## Finding a wanted electronic permittivity among crystals of space group P3m1

Using r2SCAN in the unnamed plane-wave code, I calculate the electronic permittivity of one candidate at a time until one of 9 crystals of space group P3m1 reaches 9.199, within 0.200.

The table shows the band gap of the candidates, taken from earlier calculations.

| candidate | band gap (eV) |
|---|---|
| ZrZnN2 | 2.484 |
| AlGa2AsP2 | 1.626 |
| Al2GaP3 | 1.875 |
| TiZnN2 | 1.347 |
| Zn7CdS8 | 2.159 |
| Zn3PbS4 | 0.963 |
| MgCdSe2 | 1.913 |
| Mg6TeSe5 | 2.257 |
| Al5GaAs3P3 | 1.687 |

I choose the next candidate using a trend from earlier results: in crystals of space group P3m1, a larger band gap mostly comes with a lower electronic permittivity.

First I calculate TiZnN2, which gives 10.738. Too high, so the next candidate should have a larger band gap. I pick Al5GaAs3P3, with 1.687 eV, which gives 8.144. A linear estimate based on the last two results points to a band gap of about 1.549 eV. With 1.626 eV, AlGa2AsP2 is the closest candidate left. It gives 9.143. This is the crystal I was looking for, so the search ends here.